Crystals that contain germanium with a chosen mean nearest-neighbour distance

This entry searches 13 crystals that contain germanium for one with a mean nearest-neighbour distance of 2.4569 Å, within 0.0400 Å. Each candidate is calculated in turn with PBE in GPAW.

To guide the choice, the mean atomic mass is known for all candidates:

| candidate | structure | mean atomic mass (u) |
|---|---|---|
| ZnGeSeS | Pmm2 | 62.26 |
| Ge4SnTe4S | Cm | 95.17 |
| Si7GeC2 | Cm | 29.32 |
| GaGe | NiAs type | 71.18 |
| Ge5Sn3 | R3 | 89.91 |
| Si5Ge3PbC3 | P3m1 | 50.13 |
| SiGe3 | Cmcm | 61.49 |
| SiGe2SnO8 | C2/m | 35.00 |
| LaInGe | P-6m2 | 108.79 |
| GeC | Pm | 42.32 |
| Ti3GeO8 | Pmmm | 28.69 |
| ScRuGe | P-62m | 72.89 |
| ZrSiGe2 | P-4m2 | 66.14 |

Among crystals that contain germanium, a higher mean atomic mass has mostly gone with a larger mean nearest-neighbour distance in earlier results. That is a useful guide for picking the next candidate.

1. The first candidate is GeC, and its mean nearest-neighbour distance comes out as 1.8279 Å.
2. That is too low, so the next candidate has a higher mean atomic mass: Ge5Sn3, with 89.91 u. It gives 2.6015 Å.
3. A straight line through the last two results puts the target at a mean atomic mass of about 81.01 u. Of the candidates left, ScRuGe comes nearest, at 72.89 u, and gives 2.6103 Å.
4. ScRuGe breaks the rule of thumb, moving away from the target. So the mean atomic mass is only a rough guide, and the search goes on from here. To bring the value down, a crystal with a lower mean atomic mass is needed. ZnGeSeS, with a mean atomic mass of 62.26 u, gives 2.4815 Å.

This crystal is within the tolerance, and the search is complete.